Selecting films that contain oxygen by ionisation energy

This entry seeks, among 11 films that contain oxygen, one with an ionisation energy of 7.0 eV, within 0.1 eV. The ionisation energy is calculated for one candidate at a time with r2SCAN in VASP 6.6.1.

Known values of the band gap from earlier calculations are collected for all candidates here.

| candidate | crystal structure | film | band gap (eV) |
|---|---|---|---|
| MgZnO2(001) | I4_1/amd | 10.6 Å | 1.980 |
| FeHO2(100) | Pmn2_1 | 8.3 Å | 0.601 |
| AlInCu2O4(10-10) | P-3m1 | 5.3 Å | 0.895 |
| Ag2O(111) | Pn-3m | 10.9 Å | 0.569 |
| HfO2(100) | I4_1/amd | 8.0 Å | 4.790 |
| Sr2PdO3(010) | Immm | 7.9 Å | 0.371 |
| ThSO(100) | P4/nmm | 7.9 Å | 2.601 |
| SnSiO4(100) | P-42_1m | 9.1 Å | 2.667 |
| GaSiO3(10-11) | P-31m | 10.1 Å | 3.767 |
| Nb2O5(110) | C2/m | 3.7 Å | 3.023 |
| ZrSO(101) | P4/nmm | 9.3 Å | 1.672 |

Within films that contain oxygen, earlier results link a larger band gap to a higher ionisation energy in most cases, which guides the choice of candidates. The search opens with FeHO2(100), whose ionisation energy comes out as 5.9 eV. The value is below the target. A candidate with a larger band gap, MgZnO2(001) at 1.980 eV, gives 4.6 eV. The rule of thumb fails for MgZnO2(001), whose result moved away from the target. The search continues with this in mind, as band gap is not all that matters. Since the result falls short of the target, HfO2(100) follows, its band gap being larger at 4.790 eV. The result is 7.0 eV. Here the crystal that was looked for is found, and no further candidates are needed.